## Which of the crystals of three elements has the band gap we want

Here we have 11 crystals of three elements, and we want the one whose band gap is 4.875 eV, within 0.100 eV. We'll compute band gap candidate by candidate with HSE06@PBE in GPAW. The structures themselves were relaxed beforehand with PBE.

The table below gives the mean atomic mass for all candidates, known in advance.

```
candidate,structure,mean atomic mass (u)
Ca3SiO5,R3m,25
HfPbO3,P4mm,87
Y2Zr2O7,Fd-3m,43
Al2InP3,Pmm2,44
CsKBr2,R-3m,83
WSiO5,I4mm,42
Na5LiF6,P-3m1,20
Cd2SO4,P2/c,46
Na2PtO3,Fddd,48
YAlO3,cubic perovskite,33
NaBiS2,R-3m,74
```

Looking at earlier results for crystals of three elements, we see that a higher mean atomic mass usually comes with a smaller band gap. That tells us where to look.

Starting with WSiO5, the result is 3.496 eV. Too low. Next is Ca3SiO5, whose mean atomic mass is lower at 25 u, and it gives 4.847 eV. So this is the crystal we were looking for.